## Finding the biaxial strain in the (10-10) plane that gives Cu3TeS3Cl (R3m) a set minimum direct gap

The question is which biaxial strain in the (10-10) plane brings the minimum direct gap of Cu3TeS3Cl (R3m) to 2.557 eV, within 0.010 eV. Each run uses r2SCAN0 in VASP 6.6.1. The geometries come from an earlier relaxation with PBE. Only the settings -2.4, -1.6, -0.8 and 0 % are available for runs.

At 0 %, the result is 2.767 eV. The first run used the extreme setting and gave a value that is too high, so only settings on one side remain. The next is -0.8 %, which gives 2.715 eV. Not far enough yet. Continuing to -1.6 % gives 2.652 eV. A linear estimate from the last two runs puts the target near -2.81 %. The closest setting, -2.4 %, yields 2.563 eV. This is within tolerance of the target, 2.557 eV, and the search ends after four runs.